**CaSnO3 (R-3): the thickness of a film with (0001) faces required for a given mean nearest-neighbour distance**

Calculations with MACE-MPA-0 in MACE 0.3.16 were used to find the thickness of a film with (0001) faces at which CaSnO3 (R-3) has a mean nearest-neighbour distance of 2.1258 Å, within 0.0003 Å. No runs can be made at settings other than 5.1, 10.2, 15.2 and 20.3 Å.

A value of 2.1233 Å was obtained from the first run, at 10.2 Å. Too low a value was obtained, and one run does not show which way to go. A second run at 20.3 Å gave 2.1259 Å. This agrees with the target of 2.1258 Å within the tolerance. In total, two runs were made.